Among 11 crystals that contain oxygen, a crystal with a density of 6.6 g/cm³, within 0.1 g/cm³, is sought. Each density comes from a PET-OMat-S calculation in UPET, done one candidate after another. For every candidate, the mean atomic mass is known in advance:

```
candidate         mean atomic mass (u)
MgZnO2 (P-6m2)                   30.42
Sr2FeSO6 (Fm-3m)                 35.91
Sc2Ti2O7 (C2/m)                  27.06
Ba2PdO3 (Immm)                   71.51
Li3VNi3O8 (R-3m)                 25.06
LaAgO2 (R-3m)                    69.69
SrLaAlO4 (I4mm)                  45.36
Mg3ZnO4 (P4/mmm)                 25.29
PtO2 (rutile)                    75.69
BiO2 (I4_1/amd)                  80.33
Sr3MgPtO6 (R-3c)                 52.57
```

Earlier results for crystals that contain oxygen show that those with a higher mean atomic mass mostly have a higher density, and this guides the choice.

For the first candidate, Li3VNi3O8, the result is 4.3 g/cm³. Too low. Next comes Sr3MgPtO6, whose mean atomic mass is higher at 52.57 u, and it gives 6.3 g/cm³. Since the result is too low, LaAgO2 is chosen for its higher mean atomic mass (69.69 u). It gives 5.9 g/cm³. Against the rule of thumb, LaAgO2 lies further from the target, which shows that mean atomic mass alone does not decide. The search continues. PtO2 follows, as its mean atomic mass of 75.69 u is higher and the last result was too low. The result is 11.1 g/cm³. A straight line through the last two results puts the target at a mean atomic mass of about 70.50 u. Of those left, Ba2PdO3 comes nearest (71.51 u), and it gives 6.6 g/cm³. The search is complete, since this crystal's result is within the tolerance.